The task is to find, among 11 crystals of space group P4/mmm, one whose density equals 2.28 g/cm³ within 0.30 g/cm³. Each candidate is calculated in turn with VASP 6.6.1 at the PBE level. For each candidate, the mean atomic mass is available in advance, as shown below.

```
candidate,mean atomic mass (u)
ZnSeS,58.80
HfCl4F,56.55
In2Te2O,100.17
AuCF,75.99
TaGe3,99.71
TiGe4,67.68
Ga2Ge3O,62.22
Si2Cl,30.54
Al3B2N,19.43
Nb2H3,37.77
GeB2C3,21.71
```

Earlier results for crystals of space group P4/mmm show that a higher mean atomic mass mostly goes with a higher density. This is used to guide the choice of candidates.

Starting with HfCl4F, the result is 4.24 g/cm³.

Too high a value calls for a lower mean atomic mass, and Si2Cl, with 30.54 u, is calculated next, yielding 2.35 g/cm³.

The search is ended here, since this crystal is the one sought. It was found after two runs.